Which of these 11 films that contain cadmium has an ionisation energy of 5.463 eV, within 0.060 eV? We find out by calculating ionisation energy for one candidate after another with PBE in GPAW.

Let's start from what we have: the band gap of every candidate, known from earlier calculations.

<table>
<tr><th>candidate</th><th>crystal structure</th><th>film</th><th>band gap (eV)</th></tr>
<tr><td>Tl2CdSnTe4(100)</td><td>I-42m</td><td>4.3 Å</td><td>0.6</td></tr>
<tr><td>Cd2TeS(110)</td><td>–</td><td>9 Å, S at the surface</td><td>0.9</td></tr>
<tr><td>ZnCdSe2(11-20)</td><td>P3m1</td><td>4.2 Å</td><td>2.4</td></tr>
<tr><td>MnCdS2(11-20)</td><td>R3m</td><td>8.2 Å</td><td>0.6</td></tr>
<tr><td>MgCd2SeS2(11-20)</td><td>P3m1</td><td>8.4 Å</td><td>2.0</td></tr>
<tr><td>Mg5CdO6(100)</td><td>C2/m</td><td>13.9 Å</td><td>1.1</td></tr>
<tr><td>MgCd4Te5(100)</td><td>Imm2</td><td>7.0 Å</td><td>1.6</td></tr>
<tr><td>Mg2CdO3(010)</td><td>Immm</td><td>9.0 Å</td><td>1.8</td></tr>
<tr><td>Cd3TeSeS(010)</td><td>Imm2</td><td>8.8 Å</td><td>1.2</td></tr>
<tr><td>MgCdO2(110)</td><td>P4/mmm</td><td>9.2 Å</td><td>0.5</td></tr>
<tr><td>Cd3Hg3Te2Se4(11-20)</td><td>–</td><td>7 Å, Se at the surface</td><td>0.8</td></tr>
</table>

Here's a helpful pattern: among films that contain cadmium, the band gap and the ionisation energy tend to rise together. A larger band gap mostly means a higher ionisation energy.

We begin with MgCd2SeS2(11-20) and get an ionisation energy of 6.120 eV.

The value being too high, the search turns to Cd3TeSeS(010), which has a smaller band gap (1.2 eV). Its calculated value is 5.425 eV.

That matches the target of 5.463 eV within the tolerance, so this crystal is the one we wanted.